CoPt3Si3Ge (Pm): setting the mean nearest-neighbour distance by biaxial strain in the (010) plane

At which biaxial strain in the (010) plane does the mean nearest-neighbour distance of CoPt3Si3Ge (Pm) reach 2.4004 Å, within 0.0007 Å? Calculations with SevenNet-0 in SevenNet answer this. At settings other than -2, -1, 0, +1 and +2 %, no runs can be done.

With 0 % as the starting point, the value is 2.3939 Å. The value so far is too low. Since stretching a crystal usually moves its atoms apart, the next run moves to +1 %, which gives 2.3975 Å.

Following a straight line through the last two runs leads to about +1.8 %. At +2 %, nearest to that, the result is 2.4004 Å. The target of 2.4004 Å is met within the tolerance, and the search is complete after three runs.